### The number of layers at which ZrS2 (CdI2 type) attains a prescribed band gap

This section determines, by calculation with SCAN in VASP 6.6.1, the number of layers that gives ZrS2 (CdI2 type) a band gap of 1.43 eV to within 0.01 eV. The structures used here are those obtained earlier by relaxation with PBE+D3(BJ). At settings other than 1, 2, 3 and 5 layers, no runs could be done.

At 3 layers, the first calculation yields 1.29 eV. As the value is too low and its dependence on the setting is not yet known, a second calculation is performed at 1 layer. It yields 1.42 eV. With this value the tolerance is met, and the search is complete.